# Adjustment of pressure to meet a minimum direct gap specification for Ti2GeSnO8 (P3)

This memo reports a search for the pressure at which Ti2GeSnO8 (P3) has a minimum direct gap of 6.66 eV, to within 0.01 eV. All runs use GLLB-SC in GPAW 26.7.0. Relaxation of the crystal structures had been carried out with r2SCAN beforehand. Runs are available only at 0, 1.5, 3 and 6 GPa.

Starting at 1.5 GPa yields 6.58 eV. Since the value is too low and the direction is not yet known, a second run was made at 6 GPa. It gives 6.70 eV. The target lies between the results at 1.5 GPa and 6 GPa, so 3 GPa, between the two, is next. It gives 6.66 eV. The result meets the target (6.66 eV) within tolerance. Search complete.